The question was which of 13 crystals of space group P6/mmm reaches an elastic constant C11 of 267 GPa within 8 GPa, and we answered it by calculating one candidate at a time with SevenNet-l3i5 in SevenNet 0.13.0. Earlier calculations provide the formation energy for the candidates, as summarised in the table.

```
candidate  formation energy (eV/atom)
YCo3NiB                        −0.361
TiAl6Co6                       −0.460
AgRu3Si2                       −0.021
ZrRu3B2                        −0.490
LaZn3Si2                       −0.222
Ni3AuSn2                       −0.130
TiCo6Si6                       −0.594
Ni3CuSn2                       −0.068
MgCo6Si6                       −0.483
Cs2Zn3N2O                      −0.013
LaFe3Si2                       −0.502
Ni3Sn2Sb                       −0.187
IrPb                            0.246
```

Since crystals of space group P6/mmm with a higher formation energy have mostly shown a lower elastic constant C11 in earlier results, the candidates are chosen with this in mind.

1. We started with YCo3NiB, which gives 236 GPa.
2. Since the result is too low, we chose TiAl6Co6, whose formation energy is lower at −0.460 eV/atom, and obtained 265 GPa.

The target, 267 GPa, is thus matched within the tolerance, and the search ends with this crystal after two runs.